Which of 9 crystals of four elements has a minimum direct gap of 4.5 eV, within 0.1 eV? We calculate the minimum direct gap of one candidate at a time with PBEsol in CP2K 2026.2. The atomic positions and cell shapes are relaxed beforehand with HSE06.

The following table gives the known mean atomic mass of each candidate.

| candidate | mean atomic mass (u) |
|---|---|
| Ba2Al3GaO8 (P3) | 39.5 |
| Ba3Zr2TiO9 (P-3m1) | 52.4 |
| La2SeNF (C2/m) | 78.0 |
| ZnAl4As4Se (R3m) | 55.2 |
| LuScB2O6 (R-3) | 33.8 |
| Ba2ScAl3O8 (P3) | 37.8 |
| BaHf2PbO6 (Imm2) | 79.8 |
| Sr2ZnBiP (P2_1/m) | 96.1 |
| ScGaB2O6 (R-3) | 23.2 |

In earlier results for crystals of four elements, candidates whose mean atomic mass is higher mostly have a minimum direct gap that is smaller. This guides which one the search tries. Ba3Zr2TiO9 goes first, with a minimum direct gap of 2.7 eV. Too low. We turn to ScGaB2O6, whose mean atomic mass is lower at 23.2 u, and obtain 4.5 eV. The result meets the target of 4.5 eV, so this crystal is the answer.